We look for the pressure that brings the shortest interatomic distance of ZrSi (rock salt) to 2.617 Å, allowing a tolerance of 0.020 Å. The calculations use PBEsol in the unnamed plane-wave code. Calculations are available only at -2, -1, 0, 7, 50 and 100 GPa, so the answer has to be one of these settings.

The first run, at 0 GPa, gives 2.671 Å. 50 GPa is the next choice: the value is too high, and pressure usually brings the atoms closer together. It yields 2.452 Å. The linear estimate from the last two runs is about 12.3 GPa. The nearest setting we can use is 7 GPa, giving 2.625 Å. This lies within the tolerance, so 2.617 Å counts as reached after three runs in total.